Finding the biaxial strain in the (001) plane that gives MgO (rock salt) the wanted volume per atom

For MgO (rock salt), we look for the biaxial strain in the (001) plane at which the volume per atom comes to 10.045 Å³, allowing 0.020 Å³ either way. We use PBE in Quantum ESPRESSO for each calculation. Only the settings 0, +1, +2 and +3 % can be used for the runs, so we have to pick from this list.

Our first run is at 0 %. It gives 9.636 Å³. So far the value is too low. Here some physics helps: stretching a crystal usually gives it more volume. Following that, we try +2 % and get 9.898 Å³. If we draw a straight line through the last two results, it hits the target at about +3.1 %. We run the nearest available setting, +3 %, and get 10.033 Å³. That is close enough to the target of 10.045 Å³, so the search stops here after three runs.